### On the biaxial strain in the (001) plane required for a given band gap of LiI (rock salt)

The aim was a band gap of 4.283 eV for LiI (rock salt), to within 0.006 eV, by adjusting the biaxial strain in the (001) plane. The calculations used PBEsol in VASP. Calculations can only be run at the following settings: -3, -2, -1 and 0 %.

At 0 %, the calculation gives 4.314 eV. Since the starting point was an extreme setting and the result was too high, the search can only move in one direction. The next candidate is -1 %, and it yields 4.279 eV. The result is within the tolerance, which ends the search after two runs.